A search of crystals of two elements for a target Young's modulus

Here we search 12 crystals of two elements for one with a Young's modulus of 253.30 GPa, accepting a deviation of 9.00 GPa. The calculations, made one candidate at a time, use MACE-MPA-0 in MACE.

The following table gives the mean nearest-neighbour distance for every candidate. These values were obtained in earlier calculations.

```
candidate   structure  mean nearest-neighbour distance (Å)
In3Au2          P-3m1                                 2.87
NiW            P4/mmm                                 2.65
Co3Cu2           Immm                                 2.45
Ni7Pd           Fm-3m                                 2.54
Ni3Pd      Cu3Au type                                 2.58
BiSb           P2_1/m                                 3.00
LaSe        rock salt                                 3.05
Cu3Ir        P6_3/mmc                                 2.60
Ti2W3            C2/m                                 2.73
Fe7Co            P2/m                                 2.48
CoCu          WC type                                 2.50
Sr7Ca           Fm-3m                                 4.23
```

For crystals of two elements, earlier results suggest a simple rule: where the mean nearest-neighbour distance is larger, the Young's modulus is mostly lower. We let this rule guide the search.

1. We begin with Sr7Ca. Its Young's modulus comes out as 17.73 GPa.
2. The result falls short of the target. Following the rule of thumb, we move to a smaller mean nearest-neighbour distance and calculate LaSe, whose mean nearest-neighbour distance is 3.05 Å. The result is 83.93 GPa.
3. Because this is too low, the next run is for Fe7Co, a crystal with a smaller mean nearest-neighbour distance (2.48 Å). It yields 258.08 GPa.

This completes the search: Fe7Co reaches 258.08 GPa, which meets the target. It took three runs in all.